Which of 8 films with (001) faces that contain oxygen has a net spin moment per atom of 1.00 μB, within 0.03 μB? The net spin moment per atom was calculated with PBE in SIESTA 5.4.2, one candidate at a time.

Previous calculations already provide the density of states near the Fermi level for all candidates. They are collected in the table.

```
candidate      crystal structure                    film  DOS within 0.2 eV of the Fermi level (states/eV per atom)
MnO2(001)                 rutile                   4.3 Å                                                        0.7
Cr5S4O6(001)                   –   7 Å, S at the surface                                                        0.3
Cr5Se4O6(001)                  –  7 Å, Se at the surface                                                        0.6
Zr3VO8(001)                 Immm                  10.2 Å                                                        0.2
VMnO4(001)                P2_1/c                   9.8 Å                                                        0.3
VO2(001)                  rutile                   7.1 Å                                                        0.4
SrRuO3(001)                 Pnma                  11.2 Å                                                        0.5
Fe2NiO3(001)              I4/mmm                  13.0 Å                                                        0.7
```

Within films with (001) faces that contain oxygen, the density of states near the Fermi level and the net spin moment per atom have mostly risen together in earlier results: a higher density of states near the Fermi level, a larger net spin moment per atom. That helps decide where to look.

A first calculation for VO2(001) yields a net spin moment per atom of 0.20 μB. Since the value is too low, the next candidate should have a higher density of states near the Fermi level. That is MnO2(001), at 0.7 states/eV per atom, and it yields 1.00 μB. So this is the crystal we were after, and no further candidates need checking.